**Searching crystals of four elements for a target maximum zone-centre phonon frequency without LO shift**

Among 14 crystals of four elements, we look for a maximum zone-centre phonon frequency without LO shift of 228.32 cm⁻¹, within 20.00 cm⁻¹. One candidate at a time, rVV10 calculations in the unnamed code give the maximum zone-centre phonon frequency without LO shift.

The table below lists the volume per atom of each candidate from earlier calculations.

```
candidate           volume per atom (Å³)
La2SeCl2F2 (R-3m)                 22.870
RbKAl2H8 (Cmmm)                   12.133
Hf2TeSe2S (P3m1)                  26.290
Al3GaSbN3 (P3m1)                  14.997
Mo4Te3Se3S2 (P3m1)                22.389
YGe2SbTe5 (P3m1)                  31.691
Ga4TeSeS2 (P3m1)                  25.410
In2GeSb2Te7 (P3m1)                32.329
ScPbSbBr2 (P-6m2)                 42.835
GeBi2Sb2Te7 (P3m1)                33.938
Pt2TeSeS2 (P3m1)                  21.814
TiSnSe2S2 (P3m1)                  23.347
TiSnSeS3 (P3m1)                   22.658
Ca2NbBiO6 (Pmm2)                  16.831
```

We choose candidates using a trend from earlier results for crystals of four elements: where the volume per atom is larger, the maximum zone-centre phonon frequency without LO shift is mostly lower. The first candidate is GeBi2Sb2Te7, and its maximum zone-centre phonon frequency without LO shift comes out as 153.55 cm⁻¹. The result is too low. Next comes In2GeSb2Te7, whose volume per atom is smaller at 32.329 Å³, and it yields 156.04 cm⁻¹. We need a higher result, so we take YGe2SbTe5, with a smaller volume per atom of 31.691 Å³. The calculation gives 179.42 cm⁻¹. Too low, so we pick Hf2TeSe2S, with a smaller volume per atom of 26.290 Å³, and get 280.69 cm⁻¹. We close the search with four runs done and no hit. The wanted crystal should have a volume per atom between 26.290 Å³ and 31.691 Å³, according to the results and the search rule, but the list of untried candidates holds none in that range. The closest value belongs to YGe2SbTe5, at 179.42 cm⁻¹.